Searching crystals that contain lithium for a target density

We seek, among 13 crystals that contain lithium, a crystal whose density equals 2.484 g/cm³ to within 0.200 g/cm³, calculating the density of each candidate in turn with UPET using PET-OMat-S+D3(BJ).

The table below gives the mean atomic mass of each candidate, which is known beforehand.

```
candidate     structure  mean atomic mass (u)
Li2TaSbO6            R3                 41.26
LiAlI4             Pban                 90.25
LiInC      half-Heusler                 44.59
Li6HS2Cl             C2                 14.22
Li6HS2I              C2                 23.37
K3LiCr2O8         P-3m1                 25.44
Li2TaVO6             R3                 34.18
LiMgN          P4_2/mmc                 15.08
Li4Br3Cl          Pm-3m                 37.87
Li2NbAsO6            R3                 27.77
Cs2LiYCl6         Fm-3m                 57.44
Na5LiSb2         P4/mmm                 45.68
LiC                Immm                  9.48
```

Earlier results for crystals that contain lithium point to a common trend: where the mean atomic mass is higher, the density is mostly higher as well. This relation guided the choice of candidates.

1. The search starts with LiAlI4, for which the calculation gives 4.045 g/cm³.
2. Because the last value is too high, Cs2LiYCl6 is chosen next for its lower mean atomic mass of 57.44 u, yielding 3.364 g/cm³.
3. On a linear estimate from the two latest results, the target corresponds to a mean atomic mass of roughly 15.04 u, so LiMgN (15.08 u), the closest of those left, is calculated next and yields 2.489 g/cm³.

As this result meets the target within the tolerance, this crystal is the one being looked for, and the search was complete after three runs.